Among 10 crystals of three elements, we look for one whose mean nearest-neighbour distance comes to 1.77 Å, with a tolerance of 0.02 Å. We compute the mean nearest-neighbour distance candidate by candidate, using revPBE in SIESTA.

Each candidate comes with a known mean atomic mass, listed in the table below.

```json
[
  {"candidate": "TaVC (P3m1)", "mean atomic mass (u)": 81.30},
  {"candidate": "CrSeO4 (C2/c)", "mean atomic mass (u)": 32.49},
  {"candidate": "MnFeF4 (Cmmm)", "mean atomic mass (u)": 31.13},
  {"candidate": "HfNbN2 (P-6m2)", "mean atomic mass (u)": 74.85},
  {"candidate": "LaScO3 (cubic perovskite)", "mean atomic mass (u)": 46.37},
  {"candidate": "ZnSiP2 (Pmn2_1)", "mean atomic mass (u)": 38.85},
  {"candidate": "SnSiO4 (F-43m)", "mean atomic mass (u)": 35.13},
  {"candidate": "Si5GeN8 (I-4)", "mean atomic mass (u)": 23.22},
  {"candidate": "Pb2SeS (Pmm2)", "mean atomic mass (u)": 131.36},
  {"candidate": "Nb5C2N3 (C2/m)", "mean atomic mass (u)": 53.06}
]
```

Earlier results show a trend for crystals of three elements. When their mean atomic mass is higher, their mean nearest-neighbour distance is mostly larger as well, so I let this guide the choice.

The first candidate is LaScO3, and its mean nearest-neighbour distance is 2.22 Å. With the result above the target, we turn to a lower mean atomic mass. The candidate Si5GeN8 has a mean atomic mass of 23.22 u and gives 1.77 Å. This matches 1.77 Å within the tolerance, so the search ends here after two runs.